We search 10 crystals that contain lead for a mean nearest-neighbour distance of 2.322 Å, allowing a deviation of 0.020 Å. The calculations, one candidate at a time, use HSE06 in the unnamed plane-wave code.

We can use the mean atomic mass, which is already known for all candidates, and which the table below lists.

\begin{tabular}{lr}
\hline
candidate & mean atomic mass (u) \\
\hline
SrPb3O4 (I4mm) & 96.65 \\
SnPb3O4 (I4mm) & 100.54 \\
Pb4Se5S3 (Cm) & 109.99 \\
RhPb (NiAs type) & 155.06 \\
Ca3PbF8 (Pm-3m) & 39.95 \\
SrPbO3 (cubic perovskite) & 68.56 \\
BaCaPb4 (Pnma) & 167.70 \\
K2Ge2Pb2O7 (P-3) & 57.68 \\
CaPb3F8 (Pm-3m) & 67.81 \\
Co2Sn3Pb (Fmm2) & 113.53 \\
\hline
\end{tabular}

The choice of candidates is guided by earlier results for crystals that contain lead, in which a higher mean atomic mass mostly comes with a larger mean nearest-neighbour distance. As a first candidate we take Pb4Se5S3, which gives 2.726 Å. Too high. A crystal with a lower mean atomic mass should bring us closer, so we try K2Ge2Pb2O7 with 57.68 u, which gives 1.982 Å. A straight line through the last two results puts the target at a mean atomic mass of about 81.59 u. Nearest remaining: SrPbO3 (68.56 u), which gives 2.281 Å. The result lies below the target. Following the rule of thumb, we pick a crystal whose mean atomic mass is higher, namely SrPb3O4 (96.65 u), and obtain 2.309 Å. The search among the crystals is complete, since this one meets the target of 2.322 Å.